### Search among crystals of space group Cc for a given minimum direct gap

Calculations with r2SCAN in the unnamed code, one candidate at a time, look for a minimum direct gap of 3.49 eV within 0.10 eV among 13 crystals of space group Cc. The formation energy of the candidates, from earlier calculations:

| candidate | formation energy (eV/atom) |
|---|---|
| AgHgAsS3 | -0.2154 |
| Al2TeSeS | -0.9657 |
| Cs3La3Si2Br4 | -1.3218 |
| MgCd2Se3 | -0.9965 |
| Cu2GeS3 | -0.4298 |
| Ca2MgTe3 | -1.4346 |
| ZrSiN2O | -1.9920 |
| SiSnN2O | -1.0477 |
| Ca2MgSe3 | -1.8173 |
| SiGeN2O | -1.2417 |
| BeCd2Se3 | -0.7909 |
| AgHgAsTe3 | -0.0815 |
| AlGaO3 | -2.5991 |

Previous results for crystals of space group Cc mostly pair a higher formation energy with a smaller minimum direct gap, and candidates are chosen accordingly.

AgHgAsTe3 first. Its minimum direct gap comes out as 1.14 eV. Below the target, so a lower formation energy is tried next. Ca2MgTe3, at -1.4346 eV/atom, gives 3.29 eV. Since the target is undershot, the next candidate is Ca2MgSe3, whose formation energy is lower at -1.8173 eV/atom, and it returns 3.55 eV. This crystal is the one looked for, and the search ends here.